For K4I2O (I4/mmm), which biaxial strain in the (100) plane gives an in-plane stress of 0.247 GPa, within 0.060 GPa? Each run is a PBE calculation in VASP 6.6.1. The set of possible settings is fixed. It consists of -2, -1, +1 and +2 %.

First run: -2 %, giving -0.694 GPa.

Because more stretching needs more tensile stress and the current value is too low, the next setting to try is +1 %. This yields 0.284 GPa.

That meets the tolerance, and the search stops after two runs.

Interpolation between the runs puts exactly 0.247 GPa at about +0.89 %.